Which of 9 crystals of four elements comes to a band gap of 4.2 eV, within 0.2 eV, is found by calculating the candidates one after another with r2SCAN+rVV10 in the unnamed code. The atomic positions and cell shapes come from an earlier relaxation with PBEsol, a different method from the one used for the values themselves. The following table shows the mean atomic mass of each candidate, a property available before the search begins.

```
candidate,structure,mean atomic mass (u)
TaNbAl2O8,Cm,38
La2ScInO6,P2_1/c,53
Sr2TiGeO6,P-3m1,39
ScFeBi2O6,R3,61
SiGeN2O,P2_1,29
Nb2Co2CuAg,Pmma,79
Li2WPbO6,P4/m,50
CoNiRuGe6,Imm2,73
Sc3Ga2InN6,Cm,39
```

In earlier results for crystals of four elements, the mean atomic mass and the band gap have mostly moved in opposite directions, so that a higher mean atomic mass meant a smaller band gap. The search follows this trend.

We start with Li2WPbO6. Its band gap is 0.6 eV. The last result lies below the target, which calls for a lower mean atomic mass. The candidate SiGeN2O, at 29 u, yields 4.3 eV. The target of 4.2 eV has now been reached closely enough, and this crystal ends the search after two runs.